For Sc7InN8 (P2/m), the pressure is sought at which the density equals 4.937 g/cm³ within 0.010 g/cm³. The search uses PET-OMat-S as implemented in UPET. It should be borne in mind that the workflow permits runs at 0, 3, 6 and 12 GPa alone.

A first calculation at 0 GPa returns 4.799 g/cm³. It is known that pressure raises the density. With the present value too low, the search therefore moves to 3 GPa, which returns 4.873 g/cm³.

The last two points, joined by a straight line, meet the target at around 5.6 GPa. Taking the nearest available setting, 6 GPa, the result is 4.943 g/cm³. That lies within tolerance of the target of 4.937 g/cm³, and the search stops after three runs.